The aim here is to find the biaxial strain in its plane at which SnSe2 (single layer) attains a mean nearest-neighbour distance of 2.7335 Å, to within 0.0030 Å. The answer comes from calculations with r2SCAN, run in VASP. Within this study, a crystal can be computed at 0, +1.5, +3 and +6 % only.

An initial run is made at 0 %, and it gives 2.7174 Å. It is well established that stretching a crystal usually moves its atoms apart. As the current result was too low, the setting +3 % was the sensible next choice, and it returned 2.7508 Å. On a linear estimate from the last two runs, the target lies near +1.4 %. The nearest setting on offer is +1.5 %, with a result of 2.7340 Å. This meets the target within the tolerance, and three runs were needed in all.